I look for a minimum direct gap of 1.218 eV, within 0.100 eV, among 12 crystals that contain sulfur. Each candidate is calculated separately with PBEsol in VASP. Known formation energies of the candidates, from earlier calculations:

| candidate | structure | formation energy (eV/atom) |
|---|---|---|
| Be3HgSe2S2 | Pmm2 | −0.6899 |
| ZnPbS2 | R3m | −0.4925 |
| Pb5Se3S2 | I4/mmm | −0.5380 |
| BaS | zinc blende | −1.8692 |
| HgPb3SeS3 | Pm | −0.3265 |
| Mg5ZnS6 | C2/m | −1.3256 |
| InAgS2 | R3m | −0.3740 |
| Mg4HfTiS8 | P222_1 | −1.4188 |
| Cd5Se4S | I-4m2 | −0.5681 |
| K2S3N2O3 | Pm | −0.5271 |
| CaCdS2O8 | Amm2 | −1.8927 |
| Zn2BeSe2S | Imm2 | −0.7421 |

For crystals that contain sulfur, I know from earlier results that the minimum direct gap is mostly smaller when the formation energy is higher. I pick candidates accordingly. First candidate: CaCdS2O8. Result: 4.062 eV. Too high. Moving to a higher formation energy, the next choice is ZnPbS2 (−0.4925 eV/atom), which yields 1.554 eV. That is above the target. Next is HgPb3SeS3, with a higher formation energy of −0.3265 eV/atom. Result: 1.147 eV. This is the crystal I was looking for.